Identification of a crystal with a given maximum atomic spin moment from among crystals of space group Pm-3m

Among 14 crystals of space group Pm-3m, one is sought whose maximum atomic spin moment equals 3.44 μB within 0.07 μB. The candidates are calculated one after the other with PBEsol in Quantum ESPRESSO. The values of mean nearest-neighbour distance from earlier calculations are collected in the following table.

```
candidate	mean nearest-neighbour distance (Å)
Mn3NiN	2.02
Mn3PdN	2.09
Fe8Co3Ni	2.33
V3InN4	2.13
TiCo3N	2.02
Fe15Co	2.42
Mn3ZnN	2.02
Fe3PdN	2.06
MnNi2Sb	2.52
GaFe3N	1.99
AlFe3H	1.97
Mn3InC	2.09
Mn3CuC	2.05
AlFe3Ge	2.31
```

The choice is guided by earlier results for crystals of space group Pm-3m: where the mean nearest-neighbour distance is larger, the maximum atomic spin moment is mostly larger as well.

For AlFe3H, the first candidate, the calculation gives 1.88 μB. The result lies below the target. The next choice is therefore Fe8Co3Ni, whose mean nearest-neighbour distance of 2.33 Å is larger. Its result is 2.73 μB. To raise the result, the search moves to a larger mean nearest-neighbour distance: MnNi2Sb, with 2.52 Å, gives 3.40 μB. The result matches the target of 3.44 μB within the tolerance, so this crystal is the one looked for, found after three runs.